The aim is to find, among 10 crystals that contain silicon, a crystal with an effective hole mass of 3.09 mₑ, allowing 0.05 mₑ. Calculations with PBE in SIESTA 5.4.2 are done for one candidate after another. All calculations start from crystal structures that were first relaxed with PBEsol. Earlier calculations provide the minimum direct gap for all of the candidates, summarised in the table that follows.

<table>
<tr><th>candidate</th><th>minimum direct gap (eV)</th></tr>
<tr><td>Si11Ge3 (Imm2)</td><td>0.485</td></tr>
<tr><td>LuScSi2O7 (C2)</td><td>4.863</td></tr>
<tr><td>Hf3Si3N8 (R3)</td><td>2.767</td></tr>
<tr><td>SiSn3O8 (C2/m)</td><td>1.214</td></tr>
<tr><td>YNbSi2O8 (I-4)</td><td>2.731</td></tr>
<tr><td>Si10Ge5Pb (P1)</td><td>0.408</td></tr>
<tr><td>HfSi3O8 (C2/m)</td><td>3.398</td></tr>
<tr><td>Si7Ge8Sn (Pm)</td><td>0.381</td></tr>
<tr><td>Si7SnC8 (P3m1)</td><td>2.508</td></tr>
<tr><td>Si5GeC6 (Cm)</td><td>1.626</td></tr>
</table>

Earlier results give a useful pointer here: among crystals that contain silicon, those with a larger minimum direct gap tend, in most cases, to have a larger effective hole mass as well.

Starting with Si10Ge5Pb, we obtain an effective hole mass of 0.17 mₑ. Being below the target, this result leads us to HfSi3O8, which has a larger minimum direct gap of 3.398 eV. The calculation returns 1.52 mₑ. Since the value is too low, we move to a crystal with a larger minimum direct gap, namely LuScSi2O7 at 4.863 eV. Its result is 3.12 mₑ. The search thus ends with this crystal, which matches the target of 3.09 mₑ within the tolerance. In total it took three runs.